Among 12 crystals of space group Pm that contain tin, we search for one with a Young's modulus of 57 GPa within 7 GPa. Candidates are computed one by one using MACE-MPA-0 in MACE.

From earlier calculations, the mean nearest-neighbour distance of every candidate is already known and is given in the following table.

| candidate | mean nearest-neighbour distance (Å) |
|---|---|
| Si2GeSnO8 | 1.8543 |
| Si5SnN8 | 1.7585 |
| Au3Pd5Sn8 | 2.7725 |
| Zn3Ag3Sn2 | 2.7799 |
| Si5Ge5Sn2 | 2.4393 |
| Si2SnN4 | 1.7797 |
| Cd3Ni2Pt2Sn3 | 2.6721 |
| Ni2Pd4Ge2Sn | 2.4928 |
| Zr3Si4SnS2O14 | 1.7576 |
| MgGaInSnN4 | 2.0428 |
| NiCuAg4Sn2 | 2.8057 |
| CoNi3Cu2Sn2 | 2.5926 |

Within crystals of space group Pm that contain tin, previous results link a larger mean nearest-neighbour distance mostly to a lower Young's modulus. The next candidate is chosen with this in mind.

The calculation for MgGaInSnN4 comes first and returns 159 GPa.

Next is CoNi3Cu2Sn2, whose mean nearest-neighbour distance of 2.5926 Å is larger. Its result is 137 GPa.

A larger mean nearest-neighbour distance is needed, and NiCuAg4Sn2 (2.8057 Å) is calculated next, returning 60 GPa.

Since this agrees with the target of 57 GPa, the search ends with this crystal.